**Step by step: reaching a chosen mean nearest-neighbour distance in ZrC (rock salt) by changing the strain along [001] under uniaxial stress**

Using LDA in CP2K 2026.2, we calculate the mean nearest-neighbour distance of ZrC (rock salt) at several settings of the strain along [001] under uniaxial stress, looking for the one that gives 2.308 Å within 0.001 Å. Runs are available at 0, +1.5, +3 and +4.5 % and at no other settings.

To begin, we try 0 %. The result is 2.317 Å. The value from the first run, made at the end of the range, is too high. The remaining settings all lie on one side, so +1.5 % comes next. It yields 2.311 Å. That was a step the right way but too small. Going on to +4.5 % gives 2.300 Å. Drawing a straight line through the last two results, we expect the target near +2.3 %. We run at +3 %, the closest setting we can use, and get 2.306 Å. The search ends without a match. The settings +1.5 % and +3 % sit next to each other, and the target of 2.308 Å falls between their results, yet both miss the tolerance. Of the two, +3 % comes closest with 2.306 Å. If we draw a straight line between the two results, it meets the target at roughly +2.4 %.